To find the biaxial strain in the (010) plane at which the effective hole mass of Mo2TeSe3 (Pmm2) comes to 0.633 mₑ within 0.020 mₑ, we ran PBE+D3(BJ) calculations in GPAW 26.7.0. The possible settings were -2.25, -1.5, -0.75 and 0 %, and runs were restricted to these.

Starting at 0 %, we obtained 1.138 mₑ. After the first run at the end of the range gave too high a value, the only settings left were on one side of it. We ran -1.5 % next. The result was 0.688 mₑ.

Still short of the target, though moving the right way. We went on to -2.25 %, which gave 0.630 mₑ. The value was within the tolerance, so we stopped after three runs.